### A search over crystals of space group P3m1 for a given volume per atom

Which of 14 crystals of space group P3m1 has a volume per atom of 21.841 Å³, within 0.800 Å³? The volume per atom is calculated for one candidate at a time, with AM05 in SIESTA 5.4.2.

The candidates and their known mean atomic mass are as follows.

| candidate | mean atomic mass (u) |
|---|---|
| MgSiP2 | 28.6 |
| AlBN2 | 16.5 |
| HfTiNbN3 | 60.2 |
| Ga3As2P | 65.0 |
| Ga2SbAs | 84.0 |
| InBN2 | 38.4 |
| TaVN | 82.0 |
| GaInN2 | 53.1 |
| Hg2TeSe | 151.9 |
| MgSiAs2 | 50.6 |
| HfTiVN3 | 53.2 |
| In3SbP2 | 88.0 |
| Mg4Se3S | 45.8 |
| AlGaSbAs | 73.3 |

In earlier results for crystals of space group P3m1, the mean atomic mass and the volume per atom mostly rise together: a higher mean atomic mass goes with a larger volume per atom. This is used to select the next candidate.

Starting with Ga2SbAs, the volume per atom is found to be 26.229 Å³. The result exceeds the target. The next candidate therefore has a lower mean atomic mass: Ga3As2P (65.0 u), which gives 22.239 Å³. After two runs, Ga3As2P is found to have 22.239 Å³, which meets the target of 21.841 Å³.